We search 9 crystals of space group P3m1 for a bulk modulus of 41.28 GPa, within 1.00 GPa. Each candidate is calculated in turn with rVV10 in the unnamed plane-wave code.

Earlier calculations give the volume per atom for each candidate. These values are listed below.

| candidate | volume per atom (Å³) |
|---|---|
| Mo4Te7Se | 25.9 |
| Sn4Se7S | 26.6 |
| Sn3I5Br | 40.4 |
| InGe2BiS5 | 23.5 |
| Ti4Te3Se3S2 | 24.3 |
| W2MoO6 | 11.6 |
| HfSnSe2S2 | 24.8 |
| Ge3I5Br | 35.5 |
| Pb3I5Br | 41.7 |

The choice is guided by earlier results for crystals of space group P3m1. In these, the bulk modulus is mostly lower where the volume per atom is larger.

A first calculation on HfSnSe2S2 gives 36.12 GPa. The result falls short of the target. We move to InGe2BiS5, with a smaller volume per atom of 23.5 Å³, and get 41.54 GPa. This crystal matches the target. No further candidates are needed.